The target is a band gap of 3.32 eV for PBr3 (P6_3), to within 0.01 eV. The setting varied is biaxial strain in the (0001) plane, and each run uses r2SCAN+D3(BJ) in VASP 6.6.1. The data cover the settings -1, -0.5, 0, +0.5 and +1 % and no others.

The first run, at +1 %, gives 3.39 eV.

Too high a value at the very first setting, which lies at one end of the range, leaves settings on one side only. Of these, 0 % is tried next and gives 3.32 eV.

With that, the result lies within the tolerance, and the search stops after two runs.